Mean nearest-neighbour distance of CaSn3 (Cu3Au type) as a function of biaxial strain in the (001) plane

Which biaxial strain in the (001) plane gives CaSn3 (Cu3Au type) a mean nearest-neighbour distance of 3.325 Å within 0.001 Å? Calculations with r2SCAN in GPAW answer this. Calculations are available only at -0.75, 0, +0.75 and +1.5 %.

Starting from 0 % gives 3.350 Å. The search moves to -0.75 %, because the value is too high and stretching a crystal usually moves its atoms apart. The result there is 3.325 Å. With the result this close to 3.325 Å, within the tolerance, no further runs are needed. The search took two runs.